For LiCl (rock salt), what pressure gives a Grüneisen parameter of 1.579 within 0.020? Calculations with PBEsol, done in VASP 6.6.1, will tell us. Runs were not possible at arbitrary settings. We could use 0, 2.5, 5 and 7.5 GPa and no others.

A first run at 0 GPa returns 1.853. We started at the edge of the range of settings. That result was too high, which left only the settings on one side as candidates. Of these, 2.5 GPa came next, with a result of 1.667. That was a step the right way, yet too small. The next run is further on, at 7.5 GPa, and it yields 1.505. The last two runs define a straight line, and it meets the target at about 5.2 GPa. Since 5 GPa is the nearest setting we can use, we run there and find 1.572. This result meets the target within the tolerance, so we stopped the search at this point.